# Finding the biaxial strain in the (001) plane at which AlNi (CsCl type) reaches a target mean nearest-neighbour distance

We determine at what biaxial strain in the (001) plane the mean nearest-neighbour distance of AlNi (CsCl type) comes to 2.457 Å within a tolerance of 0.001 Å. The calculations are carried out with EAM in LAMMPS 22 Jul 2025. Only the settings 0, +0.75, +1.5 and +2.25 % are admissible in the runs, which means that the search proceeds over these values alone.

The search opens with a run at 0 %, which gives 2.453 Å.

As the current result is too low and stretching a crystal usually moves its atoms apart, the search continues on the side this indicates, with +0.75 %. That run gives 2.456 Å. With this value inside the tolerance, the search is complete after two runs.